Which pressure gives ZrO (P-62m) a mean nearest-neighbour distance of 2.180 Å, within 0.002 Å, is determined here by calculations with CHGNet 0.3.0 in the chgnet package. Runs could be performed at 0, 5, 10 and 15 GPa and at no other settings.

The first run, at 0 GPa, gives 2.207 Å.

The value so far was too high. Since pressure usually brings the atoms closer together, the next run moved to 10 GPa, which gave 2.179 Å.

The result falls within the tolerance, which concluded the search.